Searching antimony-doped crystals for a target substitution energy

Calculations with r2SCAN+rVV10 in the unnamed plane-wave code are run on one candidate at a time to find which of 9 antimony-doped crystals has a substitution energy of 8.66 eV, within 0.20 eV.

For each candidate, the change in volume per atom is already available from earlier calculations and is collected in the table that follows.

```
candidate    crystal structure                      defect  change in volume (%)
Si2Ge3Sn                    Cm  Sb-doped, cell of 36 atoms                   1.2
PtS                     P4_2/m  Sb-doped, cell of 32 atoms                   3.1
Ti3Pb2O8                  C2/m  Sb-doped, cell of 26 atoms                   0.5
AlAgHg2S4                I-42m  Sb-doped, cell of 32 atoms                   2.1
GaN                   wurtzite  Sb-doped, cell of 36 atoms                   2.9
In4CuAg3Te8                P-4  Sb-doped, cell of 32 atoms                  -0.3
ZrSiO4                I4_1/amd  Sb-doped, cell of 36 atoms                   4.2
PbO2                      Pbcn  Sb-doped, cell of 24 atoms                  -0.5
NbWS4                    P-6m2  Sb-doped, cell of 24 atoms                   2.6
```

For antimony-doped crystals, earlier results show that the change in volume per atom and the substitution energy mostly rise together, with a larger change in volume per atom usually meaning a higher substitution energy. This pattern guided which candidates were tried.

A first calculation, for Sb-doped Ti3Pb2O8, returns 1.20 eV. The value falls short, so Sb-doped PtS is calculated next, as its change in volume per atom of 3.1 % is larger. This gives 1.45 eV. That result is too low, so the next candidate is a crystal with a larger change in volume per atom: Sb-doped ZrSiO4, whose change in volume per atom is 4.2 %. It gives 8.53 eV. This crystal is therefore the one the search was looking for, found after three runs.